At which biaxial strain in the (10-10) plane does the density of HfSiO4 (P-6m2) come to 3.235 g/cm³ within 0.004 g/cm³? This was determined from a series of r2SCAN+D3(BJ)-ATM calculations performed with the unnamed code. Runs are available at -2, -1, 0, +1 and +2 % and at no other settings.

The first run, at 0 %, gives 3.276 g/cm³. The value obtained so far is too high. Since stretching a crystal usually lowers its density, the next run was made at +2 %, which gives 3.233 g/cm³. As this falls within the tolerance, the search stops, having taken two runs in total. Exactly 3.235 g/cm³ would be expected near +1.91 %, as estimated by interpolation between the runs.